The goal is a density of 9.50 g/cm³ for ZrHfNbN3 (P3m1), with a tolerance of 0.01 g/cm³, and the setting we vary is the biaxial strain in the (0001) plane. Each run is a PET-OMat-S calculation in UPET 0.3.1. We can only run the calculation at a fixed set of settings, namely 0, +0.8, +1.6 and +2.4 %.

So first we try 0 %. That gives 9.64 g/cm³. The value so far is too high. We know that stretching a crystal usually lowers its density, so the next setting should lie on the side that corrects this. That points to +1.6 %, which gives 9.50 g/cm³. This result is within the tolerance, which ends the search.